## Matching a target mean nearest-neighbour distance within crystals of four elements

Question: which of 14 crystals of four elements reaches a mean nearest-neighbour distance of 2.61 Å, within 0.03 Å? I answer it one calculation at a time, with PBE in Quantum ESPRESSO. The mean atomic mass of each candidate is already known:

```
candidate    structure  mean atomic mass (u)
SnGeSiC           P3m1                  57.9
LaY3Zr4O14        R-3m                  45.2
LaLuAl2O6           R3                  46.4
La2ScTiO6         I4/m                  46.7
RbKHfCl6         F-43m                  57.3
VMo2Si5Ge         I4mm                  50.7
Ca2VCoO6        P4/mmm                  28.6
ZrHfHg2Si2       P-3m1                 121.2
Ti2InFe4As        R-3m                  63.6
TiPtRuW           P4mm                 132.0
ZnGaTlO4           R3m                  57.6
LiLaTi2O6        I-42m                  33.8
LaGa2BiO6          R32                  58.3
Hf12CoAgBi4      P-62m                 174.7
```

My choice follows earlier results for crystals of four elements, in which the mean nearest-neighbour distance is mostly larger where the mean atomic mass is higher.

First candidate: RbKHfCl6. Result: 2.73 Å. That is above the target. Next is LaY3Zr4O14, with a lower mean atomic mass of 45.2 u. Result: 2.15 Å. Too low a result was obtained, and the next candidate, VMo2Si5Ge, was picked for its higher mean atomic mass of 50.7 u. Its result is 2.60 Å. That is the crystal sought. I needed three runs to find it.